**Finding the biaxial strain in the (001) plane that gives Mg3Zn4Se4S3 (Imm2) a chosen volume per atom**

Our question: at what biaxial strain in the (001) plane does the volume per atom of Mg3Zn4Se4S3 (Imm2) reach 23.46 Å³, within 0.04 Å³? We answer it with SevenNet-l3i5 calculations in SevenNet 0.13.0. The answer must come from the settings we can actually run. Those are -4.5, -3, -1.5 and 0 %, and only those.

We start at −1.5 %. The result is 23.19 Å³. We are too low at the moment. Recall that stretching a crystal usually gives it more volume. This points us to 0 %, which gives 23.44 Å³. The result lies within the tolerance. The search is over after two runs.